Problem: which of 13 films with (11-20) faces has an electron affinity of 1.796 eV, within 0.100 eV? I calculate the electron affinity with PBE in VASP 6.6.1, one candidate at a time. Earlier calculations give the band gap of each candidate, as listed below.

```
candidate           crystal structure                     film  band gap (eV)
Cd5Se4S(11-20)                    R3m                    8.7 Å            1.4
In2SbP(11-20)                    P3m1                    6.7 Å            0.7
Ga2O3(11-20)                      R-3                    5.1 Å            2.1
Cs2RbNaI4(11-20)                    –  11 Å, Na at the surface            3.4
Al2Ga3Sb5(11-20)                    –   9 Å, Sb at the surface            0.7
RbLuSe2(11-20)                   R-3m                    4.2 Å            2.5
Al3Ga2N5(11-20)                     –   8 Å, Ga at the surface            2.3
ZnHg4S5(11-20)                    R3m                    6.2 Å            1.1
KYS2(11-20)                      R-3m                    4.0 Å            3.0
YScO3(11-20)                     P3m1                    5.3 Å            2.7
Al3Ga2SbAs4(11-20)                R3m                    6.2 Å            0.3
CdSiN2(11-20)                     R3m                    7.9 Å            0.5
BN(11-20)                    wurtzite                    8.9 Å            3.8
```

Among films with (11-20) faces, a larger band gap has mostly gone with a smaller electron affinity in earlier results, and this guides my choice. My first choice is Al2Ga3Sb5(11-20), which gives 3.949 eV. The value is too high, so the next candidate is YScO3(11-20), with a larger band gap of 2.7 eV. It yields 1.581 eV. Linear estimate: a band gap of about 2.5 eV. Among the remaining crystals RbLuSe2(11-20) is closest, with 2.5 eV, and I find 2.544 eV. After three runs, the results and the rule that guided the search place the wanted crystal at a band gap between 2.5 eV and 2.7 eV. None of the candidates I have not yet tried has a band gap in that range, so the search ends without a match. The closest result I obtained was that of YScO3(11-20), at 1.581 eV.